## Searching crystals that contain tungsten for one with the wanted Debye temperature

Among 10 crystals that contain tungsten, the aim was to find one whose Debye temperature is 338.89 K, give or take 10.00 K. Each candidate was calculated in turn with PET-OMat-S, using UPET.

From earlier calculations, the volume per atom of each candidate is as follows:

```json
[
  {"candidate": "NbW3C2N2", "structure": "Pmm2", "volume per atom (Å³)": 10.68},
  {"candidate": "NbVW2Si5", "structure": "Cm", "volume per atom (Å³)": 14.20},
  {"candidate": "TiWC", "structure": "P3m1", "volume per atom (Å³)": 12.66},
  {"candidate": "Fe2WB4", "structure": "Immm", "volume per atom (Å³)": 8.32},
  {"candidate": "HfWO4", "structure": "Pc", "volume per atom (Å³)": 11.89},
  {"candidate": "VWN2", "structure": "P6_3/mmc", "volume per atom (Å³)": 9.43},
  {"candidate": "PtWMo2", "structure": "P4/mmm", "volume per atom (Å³)": 15.68},
  {"candidate": "TaW3CN3", "structure": "P3m1", "volume per atom (Å³)": 10.56},
  {"candidate": "Ta2Nb3WC3N3", "structure": "P31m", "volume per atom (Å³)": 10.90},
  {"candidate": "AgW3", "structure": "Immm", "volume per atom (Å³)": 16.48}
]
```

Within crystals that contain tungsten, earlier results point to a lower Debye temperature for those with a larger volume per atom in most cases, so I used that as a guide. The first candidate was Ta2Nb3WC3N3, with a Debye temperature of 552.30 K. Too high, so I moved to a crystal with a larger volume per atom, namely NbVW2Si5 (14.20 Å³), which gave 490.94 K. Being above the target, this pointed towards a larger volume per atom, so I took AgW3 next, with a volume per atom of 16.48 Å³, and got 278.24 K. A straight line through the last two results puts the target at a volume per atom of about 15.83 Å³. Of those left, PtWMo2 comes nearest with 15.68 Å³, and it gave 334.31 K. So this is the crystal in question, and the search ended after four runs.